## In-plane stress of Lu2O3 (P-3m1) as a function of biaxial strain in the (0001) plane

This search looks for the biaxial strain in the (0001) plane that gives Lu2O3 (P-3m1) an in-plane stress of -2.29 GPa, with a tolerance of 0.50 GPa. All runs use PBEsol in VASP. The available settings are limited to -1.5, -0.75, +0.75 and +1.5 %.

The run at -1.5 % comes first and gives -4.80 GPa. It is known that more stretching needs more tensile stress. The value so far being too low, -0.75 % was chosen next and gave -2.35 GPa. This meets the target of -2.29 GPa within the tolerance, and the search stops after two runs.